### Finding a crystal with a given minimum direct gap among crystals that contain phosphorus

Here is our question. Which of 9 crystals that contain phosphorus has a minimum direct gap of 0.6 eV, within 0.1 eV? We calculate the minimum direct gap for one candidate at a time, using RPBE+D3 in VASP. We already know the mean atomic mass of each candidate. They are shown in the table below.

| candidate | mean atomic mass (u) |
|---|---|
| InP (zinc blende) | 72.90 |
| GaAlP2 (R3m) | 39.66 |
| AlP (wurtzite) | 28.98 |
| Al2PCl (Pmn2_1) | 30.10 |
| AlInP2 (Pmn2_1) | 50.94 |
| GaP (zinc blende) | 50.35 |
| InBP2 (P-4m2) | 46.89 |
| AlP (zinc blende) | 28.98 |
| GaBP2 (P-4m2) | 35.62 |

Here is a useful pattern from earlier results. Among crystals that contain phosphorus, the minimum direct gap is mostly smaller when the mean atomic mass is higher. This guides the search.

The search starts at GaAlP2. There the minimum direct gap is 1.9 eV. The target is lower than this. We move to a crystal with a higher mean atomic mass. That is AlInP2, at 50.94 u. The result is 1.6 eV. The result is above what we want. We turn to InP, which has a higher mean atomic mass of 72.90 u. Its calculation gives 0.6 eV. So this crystal matches the target of 0.6 eV. We can stop the search now.